# Worked example: choosing from point defects in crystals that contain cerium by change in volume per atom

Here we search 9 point defects in crystals that contain cerium for a change in volume per atom of -0.64 %, allowing 0.10 % either way. Every calculation is a PBEsol run in the unnamed code, made for one candidate before moving on.

For each candidate the distance to the site's neighbours has been calculated before, and the values are listed in the table.

| candidate | crystal structure | defect | mean distance to neighbours (Å) |
|---|---|---|---|
| CeMgPd | P-62m | 11.1% Sr | 3.275 |
| Ce2ZrS6 | P-3m1 | La-doped, cell of 36 atoms | 2.906 |
| RbCeSeO | Pmm2 | 12.5% As, +1.2% biaxial strain in the (001) plane | 2.832 |
| CeAs | rock salt | 6.25% Zr | 2.828 |
| CeCu2SiGe | I4mm | 25% Ni | 2.342 |
| CePd2Si2 | I4/mmm | Ga-doped, −1.6% biaxial strain in the (001) plane, cell of 25 atoms | 2.489 |
| CeCo2Si2 | I4/mmm | Y-doped, cell of 25 atoms | 3.057 |
| CeRu2Si2 | I4/mmm | 25% Ni | 2.410 |
| Ce2YO3 | P-3m1 | Hf-doped, cell of 24 atoms | 2.212 |

Previous results for point defects in crystals that contain cerium suggest that a larger distance to the site's neighbours generally accompanies a larger change in volume per atom. The choice of candidate is guided by this.

1. For the first candidate, CeAs with 6.25% Zr, we obtain a change in volume per atom of -1.72 %.
2. Too low, so a larger distance to the site's neighbours is wanted. We take Y-doped CeCo2Si2 (3.057 Å), which yields -0.59 %.

This is the crystal that meets the target of -0.64 %, and we stop after two runs.